Exercise: which of 9 crystals that contain germanium has a minimum direct gap of 4.870 eV, within 0.200 eV? The minimum direct gap is calculated one candidate at a time with HSE03 in VASP 6.6.1. The geometries used here come from an earlier relaxation with PBE. Known values of the mean atomic mass for the candidates are as follows.

```
candidate,mean atomic mass (u)
MoGePbO6 (P312),52
GeSn2Te2Se (P-3m1),107
La3Ge2N3O4 (Immm),56
Si2GeO6 (C2),25
Sr6SiGeO2 (Pmma),66
GeO2 (P3_221),35
Sc2GeTe3Se (Imm2),89
Si3Ge7 (Cm),59
SiGe7 (P-43m),67
```

For crystals that contain germanium, earlier results indicate that the minimum direct gap is mostly smaller where the mean atomic mass is higher. The choice of candidates follows this trend. The first candidate is GeSn2Te2Se. Its minimum direct gap comes out as 0.223 eV. The result falls short of the target. We therefore choose MoGePbO6, whose mean atomic mass is lower (52 u), and obtain 1.530 eV. The result is below target, so a lower mean atomic mass is called for. Si2GeO6 has 25 u and comes out at 6.393 eV. Drawing a straight line through the last two points gives a target mean atomic mass of about 33 u. The candidate closest to this is GeO2, with 35 u. It yields 4.893 eV. The search therefore ends with this crystal.